At which strain along [001] under uniaxial stress does the density of Ti2GeSnO8 (Pmmm) reach 5.379 g/cm³, within 0.004 g/cm³? To answer this I ran calculations with rigid-ion Morse in LAMMPS 22 Jul 2025. Please keep in mind that the runs are restricted to -0.8, 0, +0.8 and +1.6 %.

The starting point was 0 %, where the result was 5.439 g/cm³.

It is known that stretching a crystal usually lowers its density. As the value was too high, the next run used +1.6 %, and the result was 5.380 g/cm³. With this result the target is met within the tolerance, after two runs.